The question is which of 17 crystals that contain selenium has a density of 7.84 g/cm³, within 0.10 g/cm³. The density is calculated with MACE-MPA-0+D3(BJ) in MACE, one candidate at a time.

Already known for every crystal is the mean atomic mass, given in the table below.

| candidate | structure | mean atomic mass (u) |
|---|---|---|
| Hf2TiSe3S3 | P3m1 | 82.0 |
| Ga2TeSe | P-6m2 | 86.5 |
| BeCdSeS | P3m1 | 58.1 |
| Bi4P2Se3 | P-3m1 | 126.1 |
| Zn3Cd5Se8 | Cm | 86.9 |
| Zn2CdHgSe2S2 | Pm | 83.2 |
| Se2C | R-3c | 56.7 |
| SiSn4Se10 | P-3m1 | 86.2 |
| Cd2SeS | R3m | 84.0 |
| In2CuAgSe4 | I-4 | 89.6 |
| MnCdSe2 | Cm | 81.3 |
| GeSn2Se6 | C2/m | 87.1 |
| Bi2SeO5 | Aem2 | 72.1 |
| ZnBe3Te2SeS | Cm | 57.3 |
| HgSe | wurtzite | 139.8 |
| Pt2SeS3 | P3m1 | 94.2 |
| ZnBeSe2 | R3m | 58.1 |

Going by earlier results for crystals that contain selenium, those with a higher mean atomic mass mostly have a higher density. This guides which one to try.

1. I began with Zn3Cd5Se8 and got a density of 5.46 g/cm³.
2. To bring the value up, Bi4P2Se3 is next, as its mean atomic mass is higher (126.1 u). The result is 7.85 g/cm³.

With that, the search is over, since this crystal meets the target within tolerance.